This section searches 12 crystals that contain gallium for one with a minimum direct gap of 1.689 eV, within 0.100 eV, calculating one candidate at a time with PBE in VASP.

For each candidate, earlier calculations provide the mean nearest-neighbour distance:

| candidate | mean nearest-neighbour distance (Å) |
|---|---|
| GaOs2P (P2_1) | 2.3552 |
| GaAl3N4 (P-43m) | 1.9141 |
| Ga4TeSe2S (Cm) | 2.5523 |
| GaAlN2 (Pca2_1) | 1.9147 |
| Sc4Ga3BN8 (Pm) | 1.9095 |
| AlGa5N6 (Cm) | 1.9450 |
| ScGa3B4O12 (R32) | 1.5139 |
| AlGa2As3 (R3) | 2.4834 |
| Sc2GaInN4 (P2/m) | 2.2357 |
| Ga3InP4 (P-43m) | 2.4183 |
| Al2GaPN2 (P2_1) | 2.0029 |
| AlGaB2N4 (Pm) | 1.6534 |

In earlier results for crystals that contain gallium, those with a larger mean nearest-neighbour distance were mostly the ones with a smaller minimum direct gap. This is used to pick the next candidate.

The search begins with AlGaB2N4, which gives 3.991 eV.

For GaOs2P, chosen for its larger mean nearest-neighbour distance of 2.3552 Å after a result that was too high, the calculation gives 0.294 eV.

From a linear estimate through the last two results, the target lies near a mean nearest-neighbour distance of 2.0904 Å. The closest remaining candidate is Al2GaPN2, at 2.0029 Å, which gives 2.581 eV.

A straight line through the last two results puts the target at a mean nearest-neighbour distance of about 2.1403 Å. Of the candidates left, Sc2GaInN4 comes nearest (2.2357 Å), and it gives 1.834 eV.

For a target of 1.689 eV, the expected mean nearest-neighbour distance range is 2.2357 Å to 2.3552 Å, given the results so far and the rule that steered the search. Among the candidates not yet tried, none lies in it. The closest computed value is 1.834 eV, belonging to Sc2GaInN4.